## Searching among films with (11-20) faces that contain lead for a given work function

Which of 11 films with (11-20) faces that contain lead reaches a work function of 4.774 eV, within 0.040 eV? To answer this, the work function is calculated with PBE in VASP 6.6.1, one candidate after another.

For each of the candidates, the mean nearest-neighbour distance is known from previous calculations, as summarised in the table that follows.

| candidate | crystal structure | film | mean nearest-neighbour distance (Å) |
|---|---|---|---|
| GeSn2Pb(11-20) | P3m1 | 6.9 Å | 2.910 |
| PbBi2Sb(11-20) | – | 9 Å, Pb at the surface | 3.052 |
| InPb(11-20) | R-3m | 7.0 Å | 3.281 |
| InPbTe2(11-20) | R-3m | 9.0 Å | 3.007 |
| Sr2Ag2PbAs(11-20) | P-6m2 | 4.7 Å | 2.887 |
| Si4GePb(11-20) | P3m1 | 4.1 Å | 2.419 |
| TaPbSe2(11-20) | P-6m2 | 3.5 Å | 2.677 |
| Si2Pb(11-20) | P3m1 | 6.3 Å | 2.528 |
| GaIr2Pb(11-20) | P-6m2 | 7.9 Å | 2.554 |
| Pb2TeS(11-20) | R-3m | 6.7 Å | 2.968 |
| Si6SnPb(11-20) | R3m | 12.3 Å | 2.450 |

Among films with (11-20) faces that contain lead, a larger mean nearest-neighbour distance has mostly gone together with a smaller work function in earlier results, which provides a guide for the search.

Starting with GeSn2Pb(11-20), the calculation gives a work function of 4.157 eV. This falls short of the target, and the search therefore turns to a crystal with a smaller mean nearest-neighbour distance, namely Si6SnPb(11-20) (2.450 Å). Its result is 4.772 eV. With this result, the crystal in question is identified as the one that was sought, after two runs in total.